This search looks for the biaxial strain in the (001) plane at which the strain normal to the plane of Cu3Ag2Se4 (P-43m) comes to 1.29 %, within 0.30 %, using LDA in SIESTA. Only the settings -1.6, -0.8, +0.8 and +1.6 % are available for runs.

We start at +1.6 % and obtain -2.63 %. Because a crystal that is stretched in a plane usually gets thinner across it, a result that is too low points to +0.8 % as the next setting. That run gives -1.34 %. A linear estimate from the last two runs puts the target near -0.83 %. We run at -0.8 %, the closest available setting, and obtain 1.42 %. This lies within the tolerance of the target, so the search ends here.